Which of 8 crystals of space group P3m1 that contain sulfur has a mean nearest-neighbour distance of 2.336 Å, within 0.007 Å? We calculate the mean nearest-neighbour distance with SCAN in GPAW, one candidate at a time.

Before starting, here is the mean atomic mass of every candidate:

```
candidate   mean atomic mass (u)
ScCuS2                      43.2
Ca2Zn2SeS3                  48.3
CdZnS2                      60.5
Zn2Be2SeS3                  40.5
Cd2TeS                      96.1
Zn2TeS                      72.6
CuAsS2                      50.6
Zn2Cd2SeS3                  66.3
```

For crystals of space group P3m1 that contain sulfur, a higher mean atomic mass mostly goes with a larger mean nearest-neighbour distance, according to earlier results. This helps us decide which candidate to try. First we calculate CdZnS2 and obtain 2.379 Å. The result is above the target. We therefore pick a crystal with a lower mean atomic mass, Ca2Zn2SeS3 (48.3 u), and get 2.486 Å. Unexpectedly, Ca2Zn2SeS3 lands further from the target than before. The mean atomic mass alone does not decide the result. We keep searching. Since we are above the target, we move to a lower mean atomic mass and try Zn2Be2SeS3, with a mean atomic mass of 40.5 u. This gives 2.195 Å. Fitting a straight line through the last two results, the target lies near a mean atomic mass of 44.3 u. So we try ScCuS2, with a mean atomic mass of 43.2 u, and obtain 2.341 Å. That meets the target of 2.336 Å within the tolerance, so this is the crystal we wanted.